For 9 crystals of space group P31m, the aim is to find one with a minimum optical phonon frequency of 168.22 cm⁻¹ (tolerance 5.00 cm⁻¹). The minimum optical phonon frequency was obtained one candidate at a time, using PBE in the unnamed code.

For each candidate, volume per atom is already known from earlier calculations and is listed here:

\begin{tabular}{lr}
\hline
candidate & volume per atom (Å³) \\
\hline
Al6Sb3As2P & 26.2 \\
Zn3Pb3TeSe3S2 & 30.2 \\
Al5InN6 & 11.4 \\
In6Sb3As2P & 32.4 \\
Cd6Te2SeS3 & 29.8 \\
GaB5P6 & 13.0 \\
AlGa5N6 & 11.6 \\
Al6As3P2N & 19.8 \\
Ga6Sb3As2P & 26.3 \\
\hline
\end{tabular}

Earlier results for crystals of space group P31m indicate that those with a larger volume per atom mostly have a lower minimum optical phonon frequency, and the choice was guided by this.

Cd6Te2SeS3 was calculated first and gives 34.95 cm⁻¹.

To bring the result up, Al5InN6 was tried, having a smaller volume per atom of 11.4 Å³. It gives 168.15 cm⁻¹.

This crystal is thus the one that was sought, found after two runs.